This section describes a search for the pressure that brings the density of InSb (zinc blende) to 6.26 g/cm³, with a tolerance of 0.04 g/cm³. All runs use PBE in ABINIT. Calculations can be performed only at 0, 2, 4 and 8 GPa.

Starting at 0 GPa, the first result is 5.37 g/cm³. The value obtained so far is too low. Since pressure raises the density, the next run is made with 4 GPa, which gives 5.86 g/cm³.

From a linear estimate based on the last two results, the target is expected near 7.3 GPa. The closest setting that can be used is 8 GPa, where 6.24 g/cm³ is obtained. This result is accepted as within the tolerance, and the search is concluded.